For MgZnCdTe3 (P3m1), the biaxial strain in the (0001) plane is sought at which the mean nearest-neighbour distance comes to 2.763 Å, with a tolerance of 0.001 Å. Each run is a PBE calculation in VASP 6.6.1. Calculations are available only at -0.5, 0, +0.5 and +1 %.

At 0 %, the starting point, the value is 2.759 Å. It is known that stretching a crystal usually moves its atoms apart. Given a result that is too low, the search continued with +0.5 %, which gave 2.763 Å. With this result inside the tolerance, the search is complete.